The share of In replaced by Al is sought at which Y2Sc3In3N8 (Pmm2) has a mean nearest-neighbour distance of 2.197 Å within 0.007 Å. Each run is a PBE calculation in VASP 6.6.1. The choice of setting is restricted to 0, 33.3, 66.7 and 100 %.

The first run, at 33.3 %, gives 2.259 Å.
The result exceeds the target, and one run cannot show the way, so a run at 66.7 % follows. It yields 2.202 Å.
This meets the target within the tolerance, and no further runs are needed.